### Selecting from bromine-doped crystals by change in volume per atom

The question is which of 12 bromine-doped crystals has a change in volume per atom of 1.015 %. A tolerance of 0.100 % is allowed. Each candidate is calculated one at a time with PBE in the unnamed plane-wave code.

From earlier calculations we have the following distances to the site's neighbours.

```
candidate    crystal structure                                                                  defect  mean distance to neighbours (Å)
Zr2TeSO2                  P2_1                                              Br-doped, cell of 24 atoms                           2.7574
BeCdTeSe                  P3m1                                              Br-doped, cell of 36 atoms                           2.8175
KSbSe2                    P2/c                                              Br-doped, cell of 32 atoms                           3.2593
AlCuSeS                     Cm  Br-doped, −2.25% biaxial strain in the (11-20) plane, cell of 36 atoms                           2.9257
InBTeF4                  F-43m                                              Br-doped, cell of 28 atoms                           3.2813
Cr4AlCuTe8               F-43m                                              Br-doped, cell of 28 atoms                           2.8875
Ga4FeAgSe8                  C2                                              Br-doped, cell of 28 atoms                           2.7476
Mg3Zn2O5                  R-3m                                              Br-doped, cell of 40 atoms                           2.4674
Mg4TeSe3                   R3m      Br-doped, −3% biaxial strain in the (0001) plane, cell of 32 atoms                           2.7843
Ge3PbTe2SeS                 Pm                                              Br-doped, cell of 32 atoms                           3.1470
GaCuSeS                     Cc    Br-doped, +0.75% biaxial strain in the (001) plane, cell of 32 atoms                           2.7024
Zn3CdTe2SeS                 Cm                                              Br-doped, cell of 32 atoms                           2.8929
```

Earlier results for bromine-doped crystals show a pattern. Those with a larger distance to the site's neighbours mostly have a smaller change in volume per atom. This guides the choice.

1. The search begins with Br-doped Zn3CdTe2SeS. It gives 3.437 %.
2. Too high. The next candidate needs a larger distance to the site's neighbours. We take Br-doped KSbSe2, at 3.2593 Å. The result is -0.694 %.
3. The last two results define a straight line. It reaches the target at a distance to the site's neighbours of roughly 3.1077 Å. The nearest candidate left is Br-doped Ge3PbTe2SeS, at 3.1470 Å, which gives 0.974 %.

The result meets 1.015 %. So this crystal is the answer.